To identify which of 8 crystals that contain sulfur has a band gap of 2.331 eV, within 0.050 eV, candidates are calculated singly with r2SCANh in the unnamed plane-wave code. Structural relaxation preceded these calculations and was carried out with rVV10. The mean atomic mass of each candidate is already known and is listed below.

| candidate | structure | mean atomic mass (u) |
|---|---|---|
| VFeP2S6 | C2 | 36.1 |
| VMnP2S6 | C2 | 36.0 |
| WS2 | P6_3/mmc | 82.7 |
| Pb2SO | P-4m2 | 115.6 |
| HgSnS2 | Pm | 95.9 |
| GeBi2Te2S2 | R3m | 115.7 |
| GeSb2Te2S2 | R3m | 90.8 |
| ZrSeS | Cm | 67.4 |

Earlier results for crystals that contain sulfur show that a higher mean atomic mass mostly comes with a smaller band gap. This trend guides the choice of candidates.

1. Candidate 1 is Pb2SO, and the result is 1.013 eV.
2. With the result too low, the search turns to a lower mean atomic mass. WS2, with 82.7 u, gives 1.550 eV.
3. The result is too low. The next candidate, VFeP2S6, has a lower mean atomic mass (36.1 u) and gives 2.052 eV.
4. The value lies below the target, so VMnP2S6, whose mean atomic mass is lower at 36.0 u, is calculated next. It gives 2.329 eV.

This matches the target within the tolerance, so this crystal is the one sought.